## Finding the biaxial strain in the (100) plane that gives GaInAsN (Pmm2) its wanted density of states near the Fermi level

At which biaxial strain in the (100) plane does the density of states near the Fermi level of GaInAsN (Pmm2) reach 0.159 states/eV per atom, within 0.004 states/eV per atom? Calculations with SCAN in GPAW answer this. A relaxation with PBEsol precedes these calculations and supplies the structures. Only the settings -3, -2, -1 and 0 % are available for a run, and the search stays within them.

The first run, at −1 %, gives 0.185 states/eV per atom. We need a second point, because the value is too high and one run does not show the way. At −2 % we get 0.158 states/eV per atom. With this value inside the tolerance, no further run is needed.